### Finding the biaxial strain in the (001) plane at which FePt (P4/mmm) reaches a wanted volume per atom

For FePt (P4/mmm), we ask which biaxial strain in the (001) plane gives a volume per atom of 13.59 Å³, with a tolerance of 0.01 Å³, and answer it with SCAN runs in VASP 6.6.1. Runs can be performed at 0, +0.5, +1 and +1.5 %, but not at any intermediate setting.

Our first run is at 0 % and gives 13.46 Å³.
Given that stretching a crystal usually gives it more volume, we step from a result that is too low to +0.5 %. There we find 13.52 Å³.
By a linear estimate the target lies near +1.08 %. The nearest setting we can use is +1 %, which gives 13.59 Å³.
This matches the target of 13.59 Å³ within the tolerance, so the search ends.